We search 9 crystals of space group P-4m2 for a density of states near the Fermi level of 0.50 states/eV per atom, within 0.02 states/eV per atom. One candidate is calculated at a time, with PW91 in FLEUR MaX-R8.1. The structures used here come from an earlier relaxation with PBEsol.

Known mean atomic mass of each candidate:

```
candidate	mean atomic mass (u)
La2ZnNiSb4	111
Ca2Si3Pb3	98
Zr2CuAuSi4	69
Ca2Ge3Pb3	115
Fe2Co3Ni3	58
FeCo3Ni3Pd	64
Ca2Sn3Pb3	132
Mn2TeSe	79
Ca2Ga3Pb3	114
```

For crystals of space group P-4m2, earlier results link the two properties. Those with a higher mean atomic mass mostly have a lower density of states near the Fermi level. The next candidate is chosen on this basis.

The first candidate is Ca2Sn3Pb3. Its density of states near the Fermi level comes out as 0.37 states/eV per atom. Too low. We pick a candidate with a lower mean atomic mass, Ca2Ge3Pb3 (115 u). The result is 0.36 states/eV per atom. Ca2Ge3Pb3 goes the wrong way. The mean atomic mass alone does not decide the result. We continue. Since the result is too low, Ca2Si3Pb3 is taken next, with its lower mean atomic mass of 98 u. It gives 0.37 states/eV per atom. The result is below the target. Next is Mn2TeSe, whose mean atomic mass is lower, at 79 u. It gives 0.51 states/eV per atom. This crystal is the match. The search took four runs.